Using the unnamed code with r2SCAN, I looked for the share of Zn replaced by Ga at which the maximum zone-centre vibration frequency of ZnN (zinc blende) came to 689.26 cm⁻¹, allowing a deviation of 7.00 cm⁻¹. Runs were possible at 0, 25, 50, 75 and 100 % and at no other settings.

My first run was at 0 %. It gave 504.56 cm⁻¹.

The result from the first run, made at an end setting, was too low. Because no setting existed past that end, the search could only continue in one direction, and 25 % gave 622.74 cm⁻¹.

A straight line through the last two runs reached the target at about 39 %. The nearest available setting was 50 %, which gave 652.67 cm⁻¹.

The last two runs, joined by a straight line, pointed to about 81 %. The closest setting I could use was 75 %, and it gave 671.81 cm⁻¹.

Drawing a straight line through the last two results put the target at roughly 98 %, so I ran the closest available setting, 100 %. It gave 688.10 cm⁻¹.

That was within the tolerance of the target, so the search stopped there.

The table below lists every run from above, in the order it was made.

```
share replaced (%)  max. vibration at Γ (cm⁻¹)
0                                       504.56
25                                      622.74
50                                      652.67
75                                      671.81
100                                     688.10
```